### Pressure required for a target volume per atom in GaInSb2 (Pmmn)

To find the pressure giving GaInSb2 (Pmmn) a volume per atom of 24.5 Å³ (tolerance 0.3 Å³), a series of PBEsol calculations was run in VASP 6.6.1. Settings other than 0, 2, 4, 6 and 8 GPa cannot be run.

The first run, at 0 GPa, gives 29.9 Å³.

The last value is too high. Because pressure lowers the volume per atom, the search moves to 2 GPa. The result there is 24.6 Å³. The result is within the tolerance, so no further runs are needed. Total: two runs.